The following question is considered: at which biaxial strain in the (001) plane is a strain normal to the plane of -0.605 % obtained for Ti3Zn (Pmm2), within 0.100 %? It is answered by calculations with PBEsol in VASP. The settings open to calculation are restricted to -1.5, -0.75, +0.75 and +1.5 %.

The starting point is +1.5 %, for which -1.252 % is found.

The value obtained so far is too low. Since a crystal that is stretched in a plane usually gets thinner across it, the next run is made at -0.75 %, which gives 0.664 %.

If the last two runs are joined by a straight line, the target is reached at about +0.74 %. The nearest setting that can be used is +0.75 %, where the value is -0.634 %.

The tolerance is thereby met, and no further runs are needed.